Finding the biaxial strain in the (100) plane at which BaTiO3 (P4mm) reaches a target in-plane stress

At which biaxial strain in the (100) plane does the in-plane stress of BaTiO3 (P4mm) reach 0.95 GPa, within 0.20 GPa? Calculations with r2SCAN in the unnamed code answer this. Runs can only be done at -1, -0.5, +0.5 and +1 %. Nothing in between is available.

The search begins at +1 %, with a result of 2.11 GPa.

The value so far is too high. Since more stretching needs more tensile stress, the next run moves to +0.5 %, which gives 1.09 GPa. The target of 0.95 GPa is met within the tolerance, and the search finishes after two runs.